Among 12 films with (11-20) faces that contain nitrogen, one with an electron affinity of 4.73 eV within 0.09 eV is the goal. We compute the electron affinity candidate by candidate with r2SCAN in GPAW.

Previous calculations fix the band gap of every candidate. The table below gathers these results.

| candidate | crystal structure | film | band gap (eV) |
|---|---|---|---|
| KNO3(11-20) | R3m | 5.5 Å | 3.9 |
| Al2InPN2(11-20) | P3m1 | 3.5 Å | 2.3 |
| ZnGeN2(11-20) | R3m | 6.4 Å | 1.0 |
| AlBSbN(11-20) | P3m1 | 6.8 Å | 0.6 |
| B2PN(11-20) | R3m | 7.2 Å | 0.5 |
| InAlN2(11-20) | R3m | 9.9 Å | 1.2 |
| Al3AsPN(11-20) | P3m1 | 5.5 Å | 1.0 |
| NaCNO(11-20) | R3m | 8.6 Å | 5.1 |
| MgGeN2(11-20) | R3m | 9.6 Å | 1.1 |
| SrZn2N2(11-20) | P-3m1 | 3.6 Å | 0.7 |
| Al4PN3(11-20) | P3m1 | 8.2 Å | 1.4 |
| Al2PN(11-20) | P3m1 | 10.5 Å | 1.4 |

For films with (11-20) faces that contain nitrogen, earlier results link a larger band gap to a smaller electron affinity in most cases, and the search relies on this link. For the first candidate, Al3AsPN(11-20), the calculation gives 4.45 eV. The value lies below the target, and AlBSbN(11-20), with a smaller band gap of 0.6 eV, comes next. The calculation yields 3.89 eV. The calculation for AlBSbN(11-20) departs from the target instead of approaching it. Other factors besides the band gap clearly play a part, and the search proceeds. Since the value is too low, the search moves to B2PN(11-20), whose band gap is smaller at 0.5 eV. Its result is 4.68 eV. This crystal is the one the search looks for, so the search ends.